This section searches 10 films that contain silver for a work function of 4.83 eV, with a tolerance of 0.04 eV. The calculations use PBEsol in the unnamed plane-wave code and proceed candidate by candidate.

For each candidate, the mean nearest-neighbour distance is already known from previous calculations. The table below shows these values.

```
candidate	crystal structure	film	mean nearest-neighbour distance (Å)
ZnCuAgPt(110)	–	9 Å, Ag at the surface	2.5949
AgSbSe(010)	Pnma	8.6 Å	2.5683
Ag2O3(110)	Fdd2	8.1 Å	1.8749
Ni2Ag3(100)	C2/m	7.6 Å	2.5713
In2Ag3(001)	–	10 Å, In at the surface	2.8674
Li4Ag2PbBi(11-20)	R3m	9.4 Å	2.7576
Li2CdAg(110)	F-43m	9.1 Å	2.7424
Th2Ag(101)	I4/mcm	11.3 Å	3.0414
InNiAg(100)	I4mm	7.9 Å	2.5879
Cu2Ag2PdSn(001)	–	13 Å, Pd at the surface	2.6587
```

Among films that contain silver, a larger mean nearest-neighbour distance has in earlier results mostly gone together with a smaller work function. The search draws on this tendency. The search starts with Li2CdAg(110). The result is 3.83 eV. Since the value is too low, the next candidate should have a smaller mean nearest-neighbour distance. For Ni2Ag3(100) (2.5713 Å), the result is 4.63 eV. The last two results define a straight line. It reaches the target at a mean nearest-neighbour distance of roughly 2.5285 Å, so AgSbSe(010), at 2.5683 Å, is next. Its value is 4.85 eV. With this result the target is met within the tolerance. This crystal is the answer, and the search took three runs.